Among 10 crystals of space group R3 that contain oxygen, the one with a density of 6.852 g/cm³, within 0.080 g/cm³, is sought. The density is calculated for one candidate at a time with SevenNet-l3i5 in SevenNet.

For all candidates, the mean atomic mass is available beforehand. The values are listed below.

```
candidate    mean atomic mass (u)
ScHfTiCuO6                     43
YTi3O6                         33
Li2Nb2Se3O3                    48
Li2SnTeO6                      36
Zn2WGeO6                       48
MgZnSi2O6                      24
LuGa4In3O12                    50
Al2GaInO6                      33
TiAlBi2O6                      59
ZrHfZn2O6                      50
```

The choice of the next candidate was guided by earlier results for crystals of space group R3 that contain oxygen, according to which the density mostly rises with the mean atomic mass.

A first calculation is performed for MgZnSi2O6 and yields a density of 4.371 g/cm³. As the value falls short of the target, a candidate with a higher mean atomic mass is chosen, namely Li2Nb2Se3O3 (48 u), which yields 4.774 g/cm³. Since the value is too low, the search moves to a higher mean atomic mass. For TiAlBi2O6, with 59 u, 8.208 g/cm³ is obtained. As the value exceeds the target, a candidate with a lower mean atomic mass is chosen, namely LuGa4In3O12 (50 u), which yields 6.811 g/cm³. This is within the tolerance of the target, 6.852 g/cm³, and this crystal is therefore identified as the one sought. The search ended after four runs.